For Si6SnC7 (R3m), we look for the strain along [0001] under uniaxial stress that brings the transverse strain to -0.218 %, to within 0.030 %, using PBEsol calculations in VASP 6.6.1. Runs can be done only at -2.4, -1.2, +1.2 and +2.4 %, and at no other settings.

At +1.2 %, the first result is -0.128 %. The value so far is too high. Since a crystal that is stretched in one direction usually shrinks across it, the next run uses +2.4 %, which gives -0.237 %. That falls within tolerance, which finishes the search in two runs. By interpolation, the setting for exactly -0.218 % would be about +2.19 %.